We look for a crystal with an electron affinity of 0.676 eV, allowing 0.100 eV, among 8 films with (110) faces. One candidate at a time is calculated with r2SCAN+D3(BJ) in GPAW 26.7.0. All structures were first relaxed with PBEsol. Only then were the listed properties calculated, with a different method. For each candidate, the band gap is already known from previous calculations:

```
candidate,crystal structure,film,band gap (eV)
Li3Ag2I5(110),–,"10 Å, Ag at the surface",2.3
GaCuSe2(110),I-42d,7.9 Å,1.4
Na2BrCl(110),P4/mmm,14.4 Å,5.5
InN(110),zinc blende,7.1 Å,0.8
GaP(110),–,"10 Å, P at the surface",1.2
GaSb(110),zinc blende,13.0 Å,0.7
SiC(110),zinc blende,"9.2 Å, H-capped",2.4
CsBr(110),CsCl type,15.0 Å,4.8
```

To choose among the candidates, we use what earlier results for films with (110) faces show: a larger band gap mostly comes with a smaller electron affinity.

We begin with GaSb(110). Its electron affinity comes out as 4.031 eV. The value is too high. A larger band gap should help, so CsBr(110) (4.8 eV) is next. Its result is 0.678 eV. CsBr(110) meets the target with 0.678 eV, after two runs.